To find at which share of Lu replaced by Al the lattice parameter c of LuYO3 (P3m1) comes to 5.8582 Å, within 0.0400 Å, we ran calculations with PBE in GPAW. The available settings are limited to 0, 33.3, 66.7 and 100 %, and no runs are possible between or beyond them.

The first run, at 66.7 %, gives 6.4131 Å. Since the result is too high and the direction is not known from a single run, we try 0 %. This gives 5.8566 Å. The value falls within the tolerance of the target, which completes the search in two runs.